For BeTe (zinc blende), we vary the biaxial strain in the (001) plane until the minimum direct gap matches 4.119 eV within 0.007 eV. All runs use mBJ in VASP 6.6.1. The crystal structures come from a prior relaxation with PBEsol. The available settings are limited to 0, +0.75, +1.5 and +2.25 %.

The search begins at +1.5 %, which gives 4.077 eV. The value falls short of the target. To find the direction, we run a second calculation at 0 %, which gives 4.174 eV. A linear estimate from the last two runs places the target near +0.85 %. We run the closest available setting, +0.75 %, and obtain 4.123 eV. The search therefore ends after three runs, since the result falls within the tolerance.